The question here is at which biaxial strain in the (001) plane the minimum optical phonon frequency of Al3Co (P4/mmm) reaches 131.5 cm⁻¹, within 0.6 cm⁻¹. We answer it with r2SCAN calculations in VASP. The available settings are limited to 0, +0.8, +1.6 and +2.4 %.

We start at 0 % and get 119.1 cm⁻¹. The first run already used a setting at one end of the range, and its result came out too low. That leaves only the settings on one side, so the next run uses +0.8 %, which gives 121.5 cm⁻¹. The change helped but fell short, so we continue in the same direction to +1.6 %, which yields 124.4 cm⁻¹.

The step was in the right direction, so we keep going and run at +2.4 %. The result is 131.8 cm⁻¹. The result falls within the tolerance, so the search is finished after four runs. Between the runs, the value would pass exactly 131.5 cm⁻¹ at about +2.368 %, judging by interpolation.